For BiClO (P4/nmm), which pressure brings the band gap to 3.075 eV, within 0.007 eV? Each trial is an rSCAN calculation in GPAW 26.7.0. The geometries come from an earlier relaxation with PBE+D3(BJ), not from the method used for the values. The available settings are 0, 2, 4 and 6 GPa. There are no runs at any other setting.

Starting point: 0 GPa, which gives 3.011 eV. We started at one end of the settings and landed too low. So the search continues on the only side left, with 4 GPa, giving 3.117 eV.

A straight line through the last two runs reaches the target at about 2.4 GPa. The nearest available setting is 2 GPa, which gives 3.073 eV. That meets the target of 3.075 eV within the tolerance, which ends the search.